A crystal with the wanted effective hole mass among crystals with the rock-salt structure

Goal: find a crystal among 15 crystals with the rock-salt structure with an effective hole mass of 0.94 mₑ ± 0.06 mₑ. Each candidate gets its own r2SCAN run in GPAW 26.7.0. From earlier calculations, the minimum direct gap of each candidate is already known:

| candidate | minimum direct gap (eV) |
|---|---|
| SrTe | 2.9 |
| RbCl | 5.6 |
| LiH | 3.6 |
| CsF | 6.2 |
| MgSe | 3.5 |
| NaBr | 5.0 |
| InF | 1.1 |
| BaTe | 2.3 |
| AgBr | 3.2 |
| SrO | 3.9 |
| KI | 4.6 |
| RbI | 4.5 |
| KBr | 5.1 |
| NaI | 4.4 |
| LiBr | 5.8 |

For crystals with the rock-salt structure, previous results show the effective hole mass is mostly larger where the minimum direct gap is larger. We use this to pick the next candidate.

I started with KBr, which gives an effective hole mass of 1.41 mₑ. The result is above the target, so the next candidate should have a smaller minimum direct gap. SrO has 3.9 eV and comes out at 0.91 mₑ. This crystal fits the target of 0.94 mₑ. The search ends here.